The aim is to find, among 13 crystals of space group P3m1, one with a maximum zone-centre phonon frequency without LO shift of 578.12 cm⁻¹, to within 30.00 cm⁻¹. Candidates are calculated one after another with PET-MAD-S 1.6, using UPET 0.3.1. From previous calculations, the mean nearest-neighbour distances of the candidates are:

| candidate | mean nearest-neighbour distance (Å) |
|---|---|
| Sn5PbC6 | 2.193 |
| Ru2Mo2As3C | 2.401 |
| Zn2HgTe2Se | 2.620 |
| Si3Ge2Sn3C4 | 2.130 |
| AuPdSnBi | 2.776 |
| Ga6Sb3AsP2 | 2.479 |
| K2Ge2SbP | 2.844 |
| AlGa3In2P6 | 2.393 |
| MgCu7Se2S6 | 2.266 |
| ScIn2BN4 | 1.924 |
| AlGa2In3As6 | 2.511 |
| Ti3TaAl2N2 | 2.275 |
| Hg6Se5S | 2.656 |

To choose among the candidates, we use what earlier results show for crystals of space group P3m1: a larger mean nearest-neighbour distance mostly comes with a lower maximum zone-centre phonon frequency without LO shift.

We start with Si3Ge2Sn3C4. Its maximum zone-centre phonon frequency without LO shift comes out as 868.65 cm⁻¹.

That is above the target, so the next candidate has a larger mean nearest-neighbour distance: Ru2Mo2As3C, at 2.401 Å. It gives 431.38 cm⁻¹.

A linear estimate through the last two points gives a mean nearest-neighbour distance of about 2.310 Å. The remaining crystal closest to that is Ti3TaAl2N2, at 2.275 Å. It comes out at 596.04 cm⁻¹.

This crystal is the one that was looked for, so the search stops here.